The aim here is to find the strain along [010] under uniaxial stress at which AlIn3Sb2N2 (Pmm2) attains a volume per atom of 22.039 Å³, to within 0.004 Å³. The volume per atom is computed with PET-MAD-S 1.6 in UPET 0.3.1. No settings other than -2.4, -1.6, -0.8 and 0 % were considered in the runs.

The search opens with a run at −0.8 %, which gives 22.007 Å³. The current value is too low, and the physics offers a clear guide here: stretching a crystal usually gives it more volume. Following this, the search turns to 0 %, where the value is 22.039 Å³. This meets the target of 22.039 Å³ within the tolerance, which concludes the search after two runs.